**Searching crystals of space group Immm for a wanted volume per atom**

Using VASP with PBE, candidates from 12 crystals of space group Immm are calculated one by one until the volume per atom matches 28.10 Å³ within 0.70 Å³. Below, the known mean atomic mass of each candidate is listed:

```json
[
  {"candidate": "NaOs2H6", "mean atomic mass (u)": 45.50},
  {"candidate": "Ti2RuC3", "mean atomic mass (u)": 38.81},
  {"candidate": "LiOs2", "mean atomic mass (u)": 129.13},
  {"candidate": "ScB2Sb3", "mean atomic mass (u)": 71.98},
  {"candidate": "RbGeN", "mean atomic mass (u)": 57.37},
  {"candidate": "Be3Te2Se", "mean atomic mass (u)": 60.20},
  {"candidate": "Zr2S", "mean atomic mass (u)": 71.50},
  {"candidate": "GaB2", "mean atomic mass (u)": 30.45},
  {"candidate": "MgC", "mean atomic mass (u)": 18.16},
  {"candidate": "Al3Pd", "mean atomic mass (u)": 46.84},
  {"candidate": "MgSc2C2", "mean atomic mass (u)": 27.65},
  {"candidate": "AlGa2As3", "mean atomic mass (u)": 65.20}
]
```

To pick the next candidate, we use a trend seen in earlier results for crystals of space group Immm: a higher mean atomic mass mostly comes with a larger volume per atom.

First, MgSc2C2 is calculated, giving 13.45 Å³. The result is too low, so the search moves to a higher mean atomic mass. For ScB2Sb3, with 71.98 u, the value is 28.34 Å³. Since the result lies within the tolerance, the search is over and this crystal is the one sought.